Choosing from crystals that contain phosphorus by longitudinal speed of sound

The question is which of 13 crystals that contain phosphorus has a longitudinal speed of sound of 6.106 km/s, within 0.100 km/s. The longitudinal speed of sound is calculated with PET-MAD-S 1.6 in UPET 0.3.1, one candidate at a time. Below is the volume per atom of each candidate, taken from earlier calculations.

| candidate | structure | volume per atom (Å³) |
|---|---|---|
| In3AsP2 | Imm2 | 26.590 |
| TaNbP2 | P-6 | 18.157 |
| CuGePF | P4/mmm | 14.859 |
| Ta2Nb2PN3 | C2 | 12.152 |
| NaScAg2P2 | P-62m | 18.300 |
| TaNb3AsP3 | Cm | 16.318 |
| AlB3AsP3 | P3m1 | 14.111 |
| Al2GaAs2P | I-4m2 | 22.086 |
| AlB3As2P2 | R3m | 14.539 |
| Al2AsP | P-3m1 | 17.096 |
| In4AsP3 | Cm | 26.380 |
| In6Sb3As2P | Cm | 31.052 |
| Cd2Sn2AsP3 | C2 | 26.187 |

For crystals that contain phosphorus, earlier results show a lower longitudinal speed of sound mostly in those with a larger volume per atom. The search follows this. NaScAg2P2 comes first. The calculation gives 4.731 km/s. Too low. I moved to a smaller volume per atom with Ta2Nb2PN3 (12.152 Å³), which gives 6.853 km/s. A straight line through the last two results puts the target at a volume per atom of about 14.316 Å³. Of those left, AlB3AsP3 comes nearest (14.111 Å³), and it gives 8.532 km/s. Against the rule of thumb, AlB3AsP3 moved the value away from the target. The volume per atom evidently does not decide alone. I continued from there. Since the value is too high, the next choice is TaNbP2, whose volume per atom is larger at 18.157 Å³. The result is 5.156 km/s. A linear estimate through the last two results puts the volume per atom at about 17.018 Å³. The nearest remaining crystal, Al2AsP at 17.096 Å³, gives 6.078 km/s. That meets the target of 6.106 km/s, and the search stops after five runs.